## Tuning the electronic permittivity of AlInP2 (P3m1) through the biaxial strain in the (11-20) plane

We now ask at which biaxial strain in the (11-20) plane the electronic permittivity of AlInP2 (P3m1) reaches 9.313, to within 0.003, and we answer this with calculations using PBEsol in VASP 6.6.1. The only settings at which we can run the calculation are -2, -1, 0 and +1 %.

Starting at 0 %, we obtain 9.365. We are above the target and need a second point to see which way to go. At -1 % the calculation gives 9.319. That step moved the right way yet fell short, so the next run is at -2 %, further along, and it yields 9.311. The result therefore lies close enough to the target of 9.313, and we stop after three runs. Between the runs, interpolation puts the point of exactly 9.313 near -1.75 %.

It is helpful to see the whole sequence at once, so the table below gives each run described above in the order in which it was carried out.

```
strain (%)  electronic relative permittivity
0                                      9.365
-1                                     9.319
-2                                     9.311
```